### How to screen crystals that contain gallium for a target maximum zone-centre phonon frequency without LO shift

Here we look for a crystal with a maximum zone-centre phonon frequency without LO shift of 113.0 cm⁻¹, within 9.0 cm⁻¹, among 11 crystals that contain gallium. One candidate at a time is calculated with r2SCAN using GPAW. The following table shows the mean atomic mass of each candidate, known in advance.

| candidate | mean atomic mass (u) |
|---|---|
| SrGa2 (P6/mmm) | 75.69 |
| AlGa3SbP3 (R3m) | 56.35 |
| CaGa2 (cubic Laves) | 59.84 |
| GaAs (zinc blende) | 72.32 |
| SrGaGeH (P3m1) | 57.75 |
| Ga2Pt (antifluorite) | 111.51 |
| CaGa2As2 (R-3m) | 65.87 |
| AlGa2SbAs2 (Imm2) | 73.01 |
| GaAg (CsCl type) | 88.80 |
| AlGaCo (half-Heusler) | 51.88 |
| GaInAs2 (P-4m2) | 83.60 |

Since earlier results for crystals that contain gallium show that a higher mean atomic mass mostly comes with a lower maximum zone-centre phonon frequency without LO shift, the mean atomic mass gives us a hint about where to look.

As a first try, SrGa2 gives 221.3 cm⁻¹. That is too high, so next is a crystal with a higher mean atomic mass: GaAg, at 88.80 u. It gives 114.3 cm⁻¹. This is the crystal we were looking for, so the search is finished.